A worked search: formation energy across crystals that contain indium

Our question: which of 11 crystals that contain indium has a formation energy of -0.29 eV/atom, within 0.06 eV/atom? We calculate the formation energy for one candidate at a time, with PBEsol in SIESTA. Earlier calculations give the mean nearest-neighbour distance of each candidate. They are listed below.

```
candidate   structure  mean nearest-neighbour distance (Å)
Ga2In2SbP3       Amm2                                 2.48
In4Sb3As           Cm                                 2.75
SrIn2H2         P-3m1                                 2.08
In2Au2SnSb      P-4m2                                 2.88
In4Au3         I4/mmm                                 2.97
GaIn2Sb2As       Imm2                                 2.62
GaInGeO4          R3m                                 2.04
Al2InSbAs2       Imm2                                 2.55
Sc2GaInO6       P-6m2                                 2.04
GaIn2Sb3           Pm                                 2.74
Al2In2As3P        R3m                                 2.48
```

For crystals that contain indium, past results show a trend. When the mean nearest-neighbour distance is larger, the formation energy is mostly higher as well. We let this guide the search.

Candidate one is In4Sb3As, with a result of -0.11 eV/atom. Above the target, so the next candidate should have a smaller mean nearest-neighbour distance. GaIn2Sb2As, at 2.62 Å, gives -0.11 eV/atom. Too high, so the next pick has a smaller mean nearest-neighbour distance. That is Al2InSbAs2, at 2.55 Å, and it comes out at -0.25 eV/atom. This crystal is the one we were looking for.